Using VASP with PBE, candidates among 16 crystals of space group P-3m1 are calculated one by one until one has a density of 13.2 g/cm³, within 0.4 g/cm³.

Candidates with their known mean atomic mass:

| candidate | mean atomic mass (u) |
|---|---|
| Li3Ge2 | 33.2 |
| Ti3AlB3 | 29.0 |
| Be2H3O | 6.2 |
| Ta3TeH2 | 112.1 |
| Hf3C2 | 111.9 |
| Zn2CdSeS2 | 64.4 |
| NaOs2 | 134.5 |
| Ga2PdS2 | 62.0 |
| Sn3Se2S | 91.0 |
| Bi2Te2O3 | 103.0 |
| CeHf2O6 | 65.9 |
| MgTl2O2 | 93.0 |
| Ga3BSb2 | 77.2 |
| Ga2C3 | 35.1 |
| Si3C4 | 18.9 |
| GaN | 41.9 |

Guide for the choice: in earlier results for crystals of space group P-3m1, mean atomic mass and density mostly rise together.

First candidate: CeHf2O6, with a density of 9.3 g/cm³. To bring the value up, Hf3C2 is chosen (mean atomic mass 111.9 u, higher). Result: 12.5 g/cm³. Linear estimate: target at a mean atomic mass near 122.0 u. Of the remaining candidates, Ta3TeH2 at 112.1 u comes closest. Result: 13.5 g/cm³. It meets the target of 13.2 g/cm³. This is the crystal sought.